Our task is to find the strain along [100] under uniaxial stress at which NdBrO (Cmme) has a mean nearest-neighbour distance of 2.662 Å, within 0.001 Å. We shall do this by running MACE-MPA-0 calculations in MACE 0.3.16. Runs are possible at -0.75, 0, +0.75 and +1.5 %, and at no other settings in between or beyond these.

At 0 %, the first run comes out at 2.670 Å.

At the moment the value is too high. It helps to recall that stretching a crystal usually moves its atoms apart. Following this, we choose -0.75 %, and the result is 2.662 Å. That falls within the tolerance, and the search is complete.